## Searching sulfur vacancies in crystals that contain sulfur for a target defect formation energy

Which of these 16 sulfur vacancies in crystals that contain sulfur reaches a defect formation energy of 3.176 eV, to within 0.050 eV? To find out, we run r2SCAN+D3(BJ) calculations in the unnamed plane-wave code, one crystal after another. The table below lists the maximum shift of a host atom of each candidate, taken from earlier calculations.

| candidate | crystal structure | defect | max. shift of a host atom (Å) |
|---|---|---|---|
| Ti2Sn3Se4S6 | P3m1 | S vacancy (site 2 of 6), cell of 44 atoms | 0.397 |
| MgZnCd2S4 | P3m1 | S vacancy (next to 3 Cd and 1 Zn), cell of 31 atoms | 0.501 |
| WMoS4 | Pm | S vacancy (site 2 of 4), cell of 35 atoms | 0.097 |
| Ti2SeS3 | P3m1 | S vacancy (site 3 of 3), cell of 23 atoms | 0.211 |
| ZrHf2Nb2S10 | Cm | S vacancy (site 4 of 10), cell of 29 atoms | 0.349 |
| TaWMo2S8 | Imm2 | S vacancy (site 2 of 4), cell of 23 atoms | 0.050 |
| Ga3InSe2S2 | P3m1 | S vacancy (next to 3 Ga), cell of 31 atoms | 0.097 |
| TaWMoS6 | P3m1 | S vacancy (site 1 of 6), cell of 35 atoms | 0.328 |
| ZrSeS | P3m1 | S vacancy (site 1 of 3), cell of 35 atoms | 0.071 |
| RbInS2 | I4/mcm | S vacancy, cell of 31 atoms | 0.240 |
| Zr3PtTe4S4 | Pm | S vacancy (site 3 of 4), cell of 23 atoms | 0.070 |
| TaWSeS3 | P3m1 | S vacancy (site 2 of 6), cell of 35 atoms | 0.071 |
| NbW3S8 | Pmm2 | S vacancy (site 3 of 4), cell of 23 atoms | 0.140 |
| W3MoS8 | P-6m2 | S vacancy (site 2 of 4), cell of 47 atoms | 0.050 |
| WMo2S6 | – | S vacancy, sheet, cell of 35 atoms | 0.093 |
| W2Mo2Se3S5 | P3m1 | S vacancy (site 4 of 5), cell of 35 atoms | 0.048 |

Earlier results for sulfur vacancies in crystals that contain sulfur show that those with a larger maximum shift of a host atom mostly have a lower defect formation energy. This guides which candidate to try next. Our first calculation is for the S vacancy in W3MoS8, with a result of 3.571 eV. Above target. Going to a larger maximum shift of a host atom, we calculate the S vacancy in NbW3S8 (0.140 Å) and get 3.392 eV. The last two results, joined by a straight line, point to a maximum shift of a host atom near 0.249 Å. Running the S vacancy in RbInS2, whose maximum shift of a host atom of 0.240 Å is the nearest among those left, gives 2.978 eV. A straight line through the last two results puts the target at a maximum shift of a host atom of about 0.192 Å. Of the candidates left, the S vacancy in Ti2SeS3 comes nearest with 0.211 Å, and it gives 3.186 eV. The S vacancy in Ti2SeS3 comes out at 3.186 eV, close enough to 3.176 eV. That completes the search in four runs.